**The pressure required for a target volume per atom of Mg (hcp)**

The task is to find the pressure at which Mg (hcp) has a volume per atom of 19.859 Å³, within 0.100 Å³, using r2SCAN in VASP. Calculations are available only at the following settings: 0, 1.5, 3 and 6 GPa.

At 3 GPa, the first run yields 21.007 Å³. It is known that pressure lowers the volume per atom. As the value is too high, the search moves to 6 GPa and obtains 19.925 Å³. This is within the tolerance, which ends the search after two runs.